We want to find which of 8 films with (11-20) faces has an ionisation energy of 6.04 eV, within 0.05 eV. We calculate the ionisation energy for one candidate at a time with rVV10 in Quantum ESPRESSO. We first relax all structures with PBEsol and then carry out the calculations on them.

Each candidate's band gap is known from earlier calculations. The values are as follows.

| candidate | crystal structure | film | band gap (eV) |
|---|---|---|---|
| SnPbSeS(11-20) | R3m | 10.5 Å | 0.401 |
| LiCuBrCl(11-20) | P3m1 | 15.5 Å | 1.807 |
| Al2CS(11-20) | R3m | 6.9 Å | 1.160 |
| Ga2SbAs(11-20) | R3m | 8.3 Å | 0.679 |
| HgCdTe2(11-20) | R3m | 9.2 Å | 0.840 |
| B2PN(11-20) | R3m | 7.2 Å | 0.281 |
| MgSe(11-20) | wurtzite | 10.5 Å | 2.679 |
| Cd2SeS(11-20) | P3m1 | 8.4 Å | 1.591 |

The choice follows a trend from earlier results. In films with (11-20) faces, the ionisation energy is mostly higher when the band gap is larger. We begin the search with B2PN(11-20). Its ionisation energy comes out as 5.15 eV. To raise the result, we look for a crystal with a larger band gap. Cd2SeS(11-20), at 1.591 eV, gives 6.04 eV. This matches 6.04 eV within the tolerance, so the search ends here after two runs.